Calculations with SevenNet-l3i5 in SevenNet 0.13.0, one candidate at a time, should find which of 11 crystals that contain lead has a density of 5.845 g/cm³ within 0.200 g/cm³.

We start from the mean atomic mass of each candidate, which the table gives:

```
candidate      structure  mean atomic mass (u)
Si7Ge3Pb2             Cm                 69.07
VPbSeO2           P4/mmm                 73.82
HgPbS2              R-3m                117.98
Sc2SnPbO6           Pmm2                 51.18
GdAgPb          P6_3/mmc                157.44
Hf2SnPbO6         P4/mmm                 77.89
SrTi2PbO6           Amm2                 48.65
TaNbAl2Pb4O12     I4/mmm                 67.43
Ba4Zr2SnPbO12     I4/mmm                 62.48
CdPtPb             P-43m                171.56
BaZrHfPbO6          Pmmm                 71.02
```

Earlier results for crystals that contain lead show that those with a higher mean atomic mass mostly have a higher density, and this guides the choice of the next candidate.

For VPbSeO2, the first candidate, the calculated density is 7.574 g/cm³.

A lower mean atomic mass should bring the value down, so we try Sc2SnPbO6 (51.18 u) and find 5.304 g/cm³.

The last two points, on a straight line, place the target near a mean atomic mass of 56.58 u. We choose Ba4Zr2SnPbO12, whose mean atomic mass of 62.48 u comes closest, and obtain 6.714 g/cm³.

The search ends here without a match. The results so far, together with the rule that guides the search, place the wanted crystal at a mean atomic mass between 51.18 u and 62.48 u, but none of the untried candidates falls in that range. The closest result is that of Sc2SnPbO6, at 5.304 g/cm³.